## Which of the crystals that contain magnesium has the band gap we want

Here we have 14 crystals that contain magnesium, and we want the one whose band gap is 1.372 eV, within 0.100 eV. We'll compute band gap candidate by candidate with PBEsol in VASP 6.6.1. From earlier calculations we already know the formation energy for every candidate. The table lists them.

| candidate | formation energy (eV/atom) |
|---|---|
| MgZnCd2F8 (Immm) | -2.52 |
| MgAgSn (half-Heusler) | -0.20 |
| Mg2CdAu (Heusler) | -0.37 |
| MgAl4PbO8 (F-43m) | -2.65 |
| MgSiO3 (Cm) | -2.59 |
| Mg2CdGe3O6 (Cm) | -1.63 |
| Mg2Zn2CdO5 (Cm) | -1.87 |
| MgNi4S6 (R-3) | -0.50 |
| Mg4ZnO5 (C2/m) | -2.54 |
| Ca2MgAs2H4O10 (P-1) | -1.95 |
| Mg4TeSeS2 (Pm) | -1.19 |
| Mg5Te3Se2 (I-4m2) | -0.96 |
| BaMgSi (P4/nmm) | -0.44 |
| MgCuTe2 (P3m1) | -0.32 |

Earlier results for crystals that contain magnesium show that those with a higher formation energy mostly have a smaller band gap. We can use that to guide the choice.

We start with MgNi4S6, and its band gap comes out at 0.000 eV. Too low. Next is Mg2CdGe3O6, whose formation energy is lower at -1.63 eV/atom, and it gives 1.321 eV. This one meets the target of 1.372 eV within the tolerance, which makes it the crystal we were after.